# Finding a target maximum zone-centre phonon frequency without LO shift among crystals of space group P-3m1

This section looks for a maximum zone-centre phonon frequency without LO shift of 138.11 cm⁻¹, within 10.00 cm⁻¹, among 11 crystals of space group P-3m1. We compute the maximum zone-centre phonon frequency without LO shift of each candidate separately, with MACE-MPA-0 in MACE 0.3.16.

Earlier calculations provide the volume per atom for each candidate, as listed in the table.

| candidate | volume per atom (Å³) |
|---|---|
| HfTi2Pb3O9 | 13.289 |
| Al2Ni | 13.825 |
| Hf5MoC4 | 14.730 |
| LuIn2BiO6 | 14.775 |
| Ta4CN3 | 10.824 |
| KAg3O2 | 23.491 |
| RuMo2Si6 | 14.872 |
| La2SO2 | 19.906 |
| Ba2TiMoS6 | 23.152 |
| Bi2SbTe2S | 30.111 |
| Hf5TaC4 | 14.815 |

Earlier work on crystals of space group P-3m1 shows a trend. A larger volume per atom mostly comes with a lower maximum zone-centre phonon frequency without LO shift. The next candidate is chosen with this in mind. Ta4CN3 is calculated first. It gives 526.43 cm⁻¹. The result is too high. We turn to a larger volume per atom and choose Ba2TiMoS6 (23.152 Å³). It yields 345.22 cm⁻¹. This lies above the target. We therefore try Bi2SbTe2S, whose volume per atom is larger, at 30.111 Å³. Its result is 133.16 cm⁻¹. This is the crystal that was looked for. The search took three runs.